The aim is to find the biaxial strain in the (001) plane at which the density of ZrHf2TiO8 (P-42m) reaches 8.177 g/cm³, within 0.020 g/cm³. Calculations with PBEsol in the unnamed plane-wave code answer this. The set of possible settings was limited to -1.5, -0.75, 0, +0.75 and +1.5 %.

We begin at 0 %. The result is 8.098 g/cm³. The result so far is too low. It is known that stretching a crystal usually lowers its density. The next run therefore uses -1.5 %. It gives 8.249 g/cm³.

A straight line through the last two runs reaches the target at about -0.78 %. The nearest available setting is -0.75 %. It gives 8.175 g/cm³. The result falls within the tolerance. In total, the search took three runs.

The runs described above are summarised here in the order in which they were performed.

| strain (%) | density (g/cm³) |
|---|---|
| 0 | 8.098 |
| -1.5 | 8.249 |
| -0.75 | 8.175 |